**Tuning the lattice parameter a of AlB3P2N2 (R3m) through the pressure**

Calculations with GFN1-xTB in tblite 0.8.0 are used to find the pressure at which the lattice parameter a of AlB3P2N2 (R3m) comes to 3.0785 Å, within 0.0030 Å. The available runs cover 0, 3, 6 and 9 GPa and nothing in between.

The search opens at 0 GPa, where the result is 3.1025 Å. It is known that pressure usually shortens the lattice parameters. With the current value too high, the search moves to 3 GPa and obtains 3.0850 Å.

The last step was in the right direction but too small. Pushing on to 6 GPa gives 3.0690 Å. Between 3 GPa and 6 GPa, neighbours among the available settings, the results bracket the target of 3.0785 Å without either landing inside the tolerance. 3 GPa comes closest, at 3.0850 Å. Linear interpolation places the target at about 4.2 GPa.